## Adjusting pressure to set the lattice parameter a of Al2Ni5Pt (R-3m)

Calculations with MACE-MPA-0 in MACE were used to find the pressure at which the lattice parameter a of Al2Ni5Pt (R-3m) came to 4.0475 Å, to within 0.0020 Å. Runs were available for 0, 2, 4 and 6 GPa, and only for these.

The run at 0 GPa came first and yielded 4.0760 Å. It is known that pressure usually shortens the lattice parameters. With the value too high, 4 GPa was chosen next and gave 4.0487 Å. The result lay within the tolerance of the target, so no further runs were made.